Task: find which of 13 films with (11-20) faces has an ionisation energy of 3.75 eV, within 0.10 eV. Ionisation energy is calculated one candidate at a time with PBE0@PBE in GPAW 26.7.0. Structural relaxation was done separately, with PBE, before these runs. Earlier calculations provide the following band gaps for the candidates.

| candidate | crystal structure | film | band gap (eV) |
|---|---|---|---|
| K2Sn2SbAs(11-20) | P3m1 | 4.3 Å | 1.86 |
| Tl3ICl2(11-20) | P-6m2 | 4.6 Å | 4.34 |
| SiSnC2(11-20) | P3m1 | 6.7 Å | 2.14 |
| Si5Ge(11-20) | P3m1 | 7.8 Å, H-capped | 2.51 |
| AlAs(11-20) | wurtzite | 12.1 Å | 2.88 |
| Zn2TeSe(11-20) | R3m | 4.2 Å | 3.94 |
| GaAlN2(11-20) | P3m1 | 4.8 Å | 3.47 |
| Al2SbAs(11-20) | R3m | 6.3 Å | 1.23 |
| Cd2TeSe(11-20) | P3m1 | 4.5 Å | 3.59 |
| Li2NbBiO6(11-20) | R-3 | 7.9 Å | 3.09 |
| Al2GaAsP2(11-20) | P3m1 | 7.9 Å | 2.59 |
| MgZnSeS(11-20) | P3m1 | 8.1 Å | 4.30 |
| NaBiF4(11-20) | R-3m | 6.2 Å | 5.98 |

In earlier results for films with (11-20) faces, the band gap and the ionisation energy mostly rise together. A candidate with a larger band gap is therefore expected to have a higher ionisation energy.

Tl3ICl2(11-20) is calculated first and gives 6.33 eV. The result is above target. Next is K2Sn2SbAs(11-20), with a smaller band gap of 1.86 eV, giving 3.80 eV. With this result inside the tolerance, this crystal is the answer. The search ends.